Which of 10 crystals of space group P3m1 has a minimum direct gap of 1.263 eV, within 0.090 eV? The minimum direct gap is calculated with PBEsol in GPAW 26.7.0, one candidate at a time. Each candidate's formation energy, as found in earlier calculations, appears in the table below.

```
candidate	formation energy (eV/atom)
Cd4Se3S	-0.58
La2LuYO6	-3.48
NaAg2IBr2	-0.74
HgPb2S3	-0.28
HfSi7C8	-0.16
Mg6SeS5	-1.39
Ca2PH	-0.82
Al2InAsP2	-0.40
Zn2Hg2SeS3	-0.47
LuCuPI	-0.62
```

For crystals of space group P3m1, earlier results link a higher formation energy to a smaller minimum direct gap in most cases. The choice of the next candidate follows this trend. The calculation for Cd4Se3S comes first and yields 0.581 eV. Since the value lies below the target, Ca2PH is chosen next for its lower formation energy of -0.82 eV/atom. It yields 1.626 eV. A linear estimate from the last two results points to a formation energy of about -0.74 eV/atom. The closest remaining candidate is NaAg2IBr2, at -0.74 eV/atom, which gives 1.233 eV. The result lies within the tolerance, so this crystal is the one sought. The search took three runs.